## Finding the biaxial strain in the (001) plane that gives Mg3ZnO4 (C2/m) a chosen minimum direct gap

Which biaxial strain in the (001) plane gives Mg3ZnO4 (C2/m) a minimum direct gap of 3.660 eV, within 0.010 eV? Runs with vdW-DF-C09 in SIESTA settle it. Calculations can be done at -3.6, -2.4, -1.2 and 0 % and at no other setting.

Starting at −3.6 % gives 3.926 eV.
Starting at the extreme setting left a value that is too high. Every remaining setting lies on one side. The next run uses −2.4 % and gives 3.842 eV.
A straight line through the two latest runs points to about +0.2 %. The run at 0 %, closest to it, gives 3.653 eV.
This meets the target of 3.660 eV within the tolerance, and the search ends after three runs.